At which biaxial strain in the (001) plane does the in-plane stress of Zn4Cu4AsP3 (P-43m) reach −1.765 GPa, within 0.300 GPa? Calculations with r2SCAN+rVV10 in the unnamed code are used to answer this question. Calculations are available only at the following settings: -3, -1.5, +1.5 and +3 %.

Starting at +1.5 % gives a value of 1.437 GPa.

It is well established that more stretching needs more tensile stress. As the current result was too high, the setting −1.5 % was the sensible next choice, and it returned −1.696 GPa.

With this result inside the tolerance, the search is complete after two runs.